The aim of this series is to determine at which share of Ge replaced by Si the maximum zone-centre vibration frequency of Ge3SnO8 (P2) reaches 804.92 cm⁻¹, within 5.00 cm⁻¹. Calculations with PBEsol in VASP are used to answer this. It should be noted that results can be obtained only at 0, 33.3, 66.7 and 100 %.

The initial run was made at 0 % and produced 767.55 cm⁻¹. The starting setting was the most extreme one available. Its value fell short of the target. Settings on the far side do not exist, so the search moved the other way. With 33.3 %, the value is 802.38 cm⁻¹. The search is therefore complete, having required two runs in total.